The aim here is to find the strain along [1-100] under uniaxial stress at which the minimum direct gap of YGaIn2O6 (R3) reaches 2.127 eV, within 0.005 eV. Calculations with PBE in VASP provide the answer. Because runs can only be performed at -2, -1, 0, +1 and +2 %, the question comes down to choosing among these settings.

A first calculation at 0 % yields 2.201 eV. Since the value is too high and the direction is not yet known, a second run is made at +1 %. It yields 2.165 eV. A linear estimate from the last two runs points to roughly +2.1 %, so the next run uses the nearest available setting, +2 %, and yields 2.126 eV. That falls inside the tolerance, which brings the search to a close.